Among 13 crystals of space group I4mm, one with a band gap of 0.740 eV (tolerance 0.100 eV) is sought. Each candidate is calculated in turn at the rev-vdW-DF2 level in Quantum ESPRESSO. Candidates and their known mean atomic masses:

```
candidate  mean atomic mass (u)
Mg3PbO4                   43.01
InNiSi                    67.20
GeSn3O4                   61.59
ZnSnPb2O4                 82.81
InCuBi                   129.12
MgGe2SnO4                 44.03
InCuSn                    99.03
ZnGe2SnO4                 49.17
TiZnPbO4                  54.92
InCuSi                    68.82
BePb4Se4S                118.58
GaCuTeSe                  84.96
HBr                       40.46
```

The selection uses a trend from earlier results for crystals of space group I4mm: where the mean atomic mass is higher, the band gap is mostly smaller.

1. InCuSi is calculated first and gives 0.000 eV.
2. The result falls short of the target. The next candidate has a lower mean atomic mass: ZnGe2SnO4 (49.17 u), which gives 0.805 eV.

This is the required crystal. The search is complete after two runs.